Search of crystals of space group Cm that contain phosphorus for a target shear modulus

Which of 10 crystals of space group Cm that contain phosphorus has a shear modulus of 26 GPa within 1 GPa? Candidates are calculated one at a time with PET-MAD-S 1.6 in UPET. Known volumes per atom of the candidates, from earlier calculations, are as follows.

```
candidate      volume per atom (Å³)
In5As2P3                     26.765
Ga7AsP6                      20.562
Ga2SnPbAs2P2                 21.885
Al2InAsP2                    22.908
In8AsP7                      26.047
Al4In2SbAs3P2                24.801
Al4SbAs2P                    23.832
In3SbAsP                     29.426
AlIn2AsP2                    24.652
In6SbAs3P2                   28.463
```

Earlier results for crystals of space group Cm that contain phosphorus show that a larger volume per atom mostly goes with a lower shear modulus. This guides the choice among crystals of space group Cm that contain phosphorus.

1. First run: In5As2P3, giving 28 GPa.
2. The last value is too high. Moving to a larger volume per atom, the next candidate is In6SbAs3P2, with 28.463 Å³. It gives 26 GPa.

This is the crystal sought, and the search ends.